**Searching films with (10-10) faces for a target ionisation energy**

This search asks which of 11 films with (10-10) faces has an ionisation energy of 4.780 eV to within 0.050 eV. Candidates are calculated one by one with PBE, using VASP.

Earlier calculations give the band gap for every candidate, as listed here.

```
candidate       crystal structure                     film  band gap (eV)
AlN(10-10)               P6_3/mmc                    8.6 Å            1.8
Na2LiF3(10-10)              P-3m1                   11.0 Å            5.1
ZnTe(10-10)              wurtzite                   11.3 Å            1.6
In2SbAs(10-10)                  –   8 Å, Sb at the surface            0.3
AlInSe3(10-10)                R32                    7.8 Å            1.0
MgZnO2(10-10)                R-3m                    3.5 Å            1.4
HgTe(10-10)                P3_121                   13.7 Å            0.7
Al5GaN6(10-10)               P31m                    4.7 Å            1.9
CdPbSeS(10-10)             P6_3mc                    3.6 Å            1.4
Pb3Te2S(10-10)              P-3m1                   11.7 Å            0.4
Zn4SeS3(10-10)                  –  13 Å, Se at the surface            1.7
```

In earlier results for films with (10-10) faces, a larger band gap usually came with a higher ionisation energy. The search makes use of this. The first candidate is Zn4SeS3(10-10), and its ionisation energy comes out as 5.539 eV. This is too high, so we go to a crystal with a smaller band gap: In2SbAs(10-10), whose band gap is 0.3 eV. It gives 4.252 eV. Linear estimation from the last two results points to a band gap of about 0.9 eV. Next is AlInSe3(10-10), closest at 1.0 eV, giving 5.691 eV. A straight line through the last two results puts the target at a band gap of about 0.6 eV. Of the crystals left, HgTe(10-10) comes nearest, at 0.7 eV, and gives 4.786 eV. So this is the crystal that matches the target of 4.780 eV, and the search ends.